## Target volume per atom of Fe3CoNi8 (Pmmm): scan over biaxial strain in the (001) plane

The question was at which biaxial strain in the (001) plane the volume per atom of Fe3CoNi8 (Pmmm) would come to 11.100 Å³, with a tolerance of 0.020 Å³. Calculations with MEAM in LAMMPS were used to answer it. Calculations were possible only at -3.6, -2.4, -1.2 and 0 %, so the search was restricted to these settings.

The first run, at 0 %, gave 11.237 Å³. The next setting followed from physics: stretching a crystal usually gives it more volume. As the value was too high, we ran −1.2 %, which gave 11.098 Å³. This met the requirement, and no further runs were made.